The question here is which of 10 crystals that contain caesium reaches a transverse speed of sound of 1.99 km/s, within 0.03 km/s. Candidates are calculated one after the other with PET-OMAD-S, using UPET 0.3.1.

Previous calculations provide the volume per atom of each candidate. They are summarised in the table below.

\begin{tabular}{lrr}
\hline
candidate & structure & volume per atom (Å³) \\
\hline
Cs4IBr3 & Im-3m & 40.17 \\
Cs3KF4 & Pm-3m & 24.81 \\
CsYSe2 & R-3m & 31.15 \\
CsScSe2 & R-3m & 28.03 \\
CsCdIBr2 & P4/mmm & 35.56 \\
CsBiS2 & R-3m & 29.57 \\
CsLaSe2 & R-3m & 35.00 \\
CsBi2 & cubic Laves & 37.06 \\
CsLuS2 & R-3m & 26.87 \\
CsRb2I3 & P-3m1 & 42.81 \\
\hline
\end{tabular}

Among crystals that contain caesium, earlier results suggest that the transverse speed of sound mostly falls as the volume per atom rises. The search uses this to choose the next candidate.

The search starts with CsLaSe2, whose transverse speed of sound turns out to be 1.67 km/s. To bring the result up, the search picks a crystal with a smaller volume per atom: CsBiS2 (29.57 Å³). It gives 2.00 km/s. This crystal fits the search, and no further candidates are needed.